# Finding the pressure that gives Mg2Cd2TeS3 (Pmmm) a set lattice parameter b

The lattice parameter b of Mg2Cd2TeS3 (Pmmm) depends on the pressure. We look for the setting that gives 5.46 Å, within 0.01 Å. Each run uses PBEsol in VASP 6.6.1. The runs exist for 0, 2, 4 and 8 GPa, and for no other settings.

The search starts at 8 GPa, with a result of 5.37 Å.

Here pressure usually shortens the lattice parameters. Our result is too low, so 4 GPa is the sensible next step. It yields 5.45 Å.

That is close enough to 5.46 Å, and we stop here after two runs.